The aim was to find the biaxial strain in the (0001) plane that brings the c-axis lattice thermal conductivity at 300 K of CaSb2O6 (P-31m) to 5.1 W/(m K), within 0.1 W/(m K). I calculated it with PBEsol in Quantum ESPRESSO. I can only run the calculation at the following settings: -4.5, -3, -1.5 and 0 %.

The first run, at 0 %, gives 4.9 W/(m K).
The first run was at an extreme setting and gave a value that was too low. Only settings on one side of it remain, so I continued with -3 %, which gives 6.2 W/(m K).
With the target between the values at -3 % and 0 %, I chose -1.5 % for the next run. It gives 5.5 W/(m K).
Neither -1.5 % nor 0 % gives a result within the tolerance, although 5.1 W/(m K) lies between the two, and no setting lies between them. I report 0 % as the closest, at 4.9 W/(m K). A straight line through both results meets 5.1 W/(m K) at about -0.5 %.

For reference, I give every run in the table below, in the order of calculation.

| strain (%) | c-axis lattice thermal conductivity at 300 K (W/(m K)) |
|---|---|
| 0 | 4.9 |
| -3 | 6.2 |
| -1.5 | 5.5 |